Which of 17 crystals of space group P4/mmm has a density of 3.155 g/cm³, within 0.400 g/cm³? The density is calculated for one candidate at a time with AM05 in VASP 6.6.1. The table below lists the known mean atomic mass of every candidate.

| candidate | mean atomic mass (u) |
|---|---|
| Al2NiRu | 53 |
| TaAlCo2 | 81 |
| ZrTiN2 | 42 |
| InPbO2 | 89 |
| MnFe2NiPt2 | 103 |
| NbSnPb2O6 | 72 |
| CuAu | 130 |
| WMoN2 | 77 |
| CaMgF4 | 23 |
| SrHf2SnO6 | 66 |
| HfTaCN | 96 |
| SrTi2SnO6 | 40 |
| Ti2CN | 30 |
| ZnNiRu2 | 82 |
| ZnNiCu2 | 63 |
| SrMgO2 | 36 |
| ZrSnPb2O6 | 72 |

Earlier results for crystals of space group P4/mmm show a tendency for the density to be higher when the mean atomic mass is higher. This is used to guide the selection.

1. We start with SrHf2SnO6, which gives 7.958 g/cm³.
2. Since the result is too high, the next candidate should have a lower mean atomic mass. We choose Ti2CN, with 30 u, and obtain 5.293 g/cm³.
3. The value exceeds the target, so we turn to a lower mean atomic mass and calculate CaMgF4 (23 u), which yields 3.301 g/cm³.

This value agrees with the target of 3.155 g/cm³ within the tolerance, so this crystal is the one looked for.